The target is a Debye temperature of 298.9 K, within 10.0 K, among 9 crystals of space group Pmmm. Each candidate is calculated in turn with SevenNet-0, using SevenNet 0.13.0.

For every candidate the mean atomic mass is already available:

| candidate | mean atomic mass (u) |
|---|---|
| HfTa3O8 | 70.78 |
| Zr3GeO8 | 39.52 |
| HfSiGe2O8 | 39.99 |
| CoNiW2 | 121.33 |
| InNiCuAg | 86.23 |
| CoNiMo2 | 77.38 |
| NiCuPdSb | 87.60 |
| Fe2Ni5Rh | 63.51 |
| FeCoPdIr | 103.35 |

For crystals of space group Pmmm, earlier results show that the Debye temperature is mostly lower where the mean atomic mass is higher. This rule guides which candidate comes next.

The search opens with Zr3GeO8, whose Debye temperature comes out as 559.2 K.

With the result too high, NiCuPdSb is chosen for its higher mean atomic mass of 87.60 u. It returns 187.1 K.

Joining the two latest results by a straight line points to a mean atomic mass of roughly 73.15 u. HfTa3O8, with 70.78 u, is nearest among those left and yields 374.2 K.

On a straight line through the previous two results, the target falls at a mean atomic mass of about 77.55 u. Next is CoNiMo2 (77.38 u), giving 274.5 K.

Results so far, together with the search rule, put the mean atomic mass of the sought crystal between 70.78 u and 77.38 u. Among the untried candidates, none lies in this range, so the search stops here after four runs. The closest value, 274.5 K, was that of CoNiMo2.